Out of 9 crystals that contain arsenic, we look for one with a formation energy of -0.402 eV/atom, within 0.010 eV/atom, and compute the formation energy one candidate at a time with LDA in CP2K. We start with what we have, the mean atomic mass of every candidate:

| candidate | structure | mean atomic mass (u) |
|---|---|---|
| Ga6AsP5 | Pmm2 | 54 |
| Al4SbAs3 | Cm | 57 |
| Ga4In4Bi3SbAs4 | R3m | 112 |
| GaInSbAs | C2/m | 95 |
| BiAsTe2S | R3m | 114 |
| In3As2P | Imm2 | 88 |
| AlGaBiAs | I2_12_12_1 | 95 |
| Al3Ga5As5P3 | P3m1 | 56 |
| Ga2InAs3 | Pm | 80 |

Here the mean atomic mass helps us. For crystals that contain arsenic, earlier results show that a higher mean atomic mass mostly means a higher formation energy, so we pick candidates accordingly.

First up is In3As2P. It comes out at -0.210 eV/atom.

Too high. We move to a lower mean atomic mass and take Al4SbAs3, whose mean atomic mass is 57 u. It gives -0.403 eV/atom.

Here we find it: this is the crystal we are after.